## Finding the biaxial strain in the (001) plane that gives HfIn2GeO7 (Cm) a chosen density

The question now is at which biaxial strain in the (001) plane the density of HfIn2GeO7 (Cm) reaches 6.245 g/cm³, to within 0.020 g/cm³. I answer it with PBE calculations in SIESTA. For this question I work with the settings -3, -1.5, 0, +1.5 and +3 % only, because those are the ones at which a run can be done.

My first calculation is at 0 %. It gives 6.065 g/cm³. So far the result is too low, and I know that stretching a crystal usually lowers its density. That points me to -1.5 %. It gives 6.154 g/cm³.

A linear estimate based on the last two runs points to about -3.0 %. At -3 %, the nearest available setting, the result is 6.244 g/cm³. That meets the target 6.245 g/cm³ within the tolerance, and I stop.